Choosing the biaxial strain in the (010) plane that gives Ba3ZrTi2O9 (Pmm2) a target minimum direct gap

Let us find the biaxial strain in the (010) plane at which Ba3ZrTi2O9 (Pmm2) reaches a minimum direct gap of 2.47 eV, to within 0.01 eV. We try settings one at a time, calculating each with SIESTA at the LDA level. Keep in mind that the geometries come from an earlier relaxation with r2SCAN. The available settings are limited to 0, +1, +2 and +3 %.

Run one is at +1 % and yields 2.51 eV.
That is too high. From one run we cannot tell which way to go, so we try +3 % next. It gives 2.56 eV.
Using a linear estimate through the last two points gives about −0.6 %. The nearest setting is 0 %, and there the value is 2.47 eV.
This meets the target of 2.47 eV within the tolerance, which took three runs in all.